### Search over strain along [001] under uniaxial stress for a target volume per atom in Ba3SrO4 (Pm-3m)

At which strain along [001] under uniaxial stress does the volume per atom of Ba3SrO4 (Pm-3m) come to 20.649 Å³, within 0.030 Å³? This is determined by calculations with rigid-ion Morse in LAMMPS 22 Jul 2025. The search is confined to 0, +1.5, +3 and +4.5 %, since runs are possible at these settings only.

The initial calculation is made at 0 % and returns 19.950 Å³. Status: the value is too low. It is known that stretching a crystal usually gives it more volume. Setting +1.5 % lies on the side this indicates, and its result is 20.179 Å³.

A straight line through the two latest points meets the target near +4.6 %, so +4.5 % is chosen. Result: 20.646 Å³. This agrees with the target within tolerance, which ends the search.